Density among crystals that contain copper

Which of 11 crystals that contain copper has a density of 5.59 g/cm³, within 0.30 g/cm³? Candidates are calculated one by one with PBE+D3(BJ) in CP2K 2026.2. Known mean atomic mass for each candidate:

| candidate | mean atomic mass (u) |
|---|---|
| Cu2GeSe3 (Cm) | 73 |
| CuBiTeSe (R3m) | 120 |
| K5CuSb2 (R-3m) | 63 |
| CuAg5Sn2 (Pm) | 105 |
| CuPbPF (P4/mmm) | 80 |
| Na5CuSb2 (R-3m) | 53 |
| CuBiH4O4 (P2/m) | 34 |
| InCuO2 (P6_3/mmc) | 53 |
| Ba2CuS3 (P-6) | 72 |
| CuAu2 (P-3m1) | 152 |
| CuSn4 (Ccce) | 108 |

Earlier results for crystals that contain copper show that a higher mean atomic mass mostly comes with a higher density. This guides the choice of candidate.

The first crystal calculated is CuPbPF, with a density of 7.04 g/cm³. The result is above target, so K5CuSb2, with a lower mean atomic mass of 63 u, is next. It gives 2.99 g/cm³. Line through the last two results: mean atomic mass ≈ 74 u. Nearest candidate left is Cu2GeSe3 at 73 u. It gives 5.51 g/cm³. The result is close enough to 5.59 g/cm³, so this crystal is the one. Search finished.